Among 9 crystals that contain calcium, the aim is a formation energy of -2.0940 eV/atom within 0.1000 eV/atom. Candidates are calculated one after another with PBE in VASP.

From earlier calculations, the mean nearest-neighbour distance of every candidate is already known, as listed below.

| candidate | structure | mean nearest-neighbour distance (Å) |
|---|---|---|
| SrCaTaVO6 | Pmmm | 2.142 |
| Ca2ZrRuO6 | C2/m | 2.082 |
| SrCaZrTiO6 | P4/n | 2.095 |
| Ca4MgGe4Pb3 | P-43m | 3.042 |
| CaAl2GaAs | P3m1 | 2.642 |
| CaMnS3 | I4/m | 2.456 |
| CaZn3O4 | P-43m | 2.045 |
| Ca2ZnSn | Amm2 | 3.042 |
| CaSO3 | Pnma | 1.722 |

For crystals that contain calcium, earlier results point to a trend: a larger mean nearest-neighbour distance mostly comes with a higher formation energy. The choice of candidates follows it. The search begins with CaAl2GaAs, which gives -0.4022 eV/atom. Since the result is too high, the next candidate has a smaller mean nearest-neighbour distance. CaZn3O4, with 2.045 Å, gives -1.7548 eV/atom. With the value above the target, CaSO3 is tried next for its smaller mean nearest-neighbour distance of 1.722 Å. The result is -2.1339 eV/atom. The target of -2.0940 eV/atom is met within the tolerance by this crystal, and no further candidates are needed.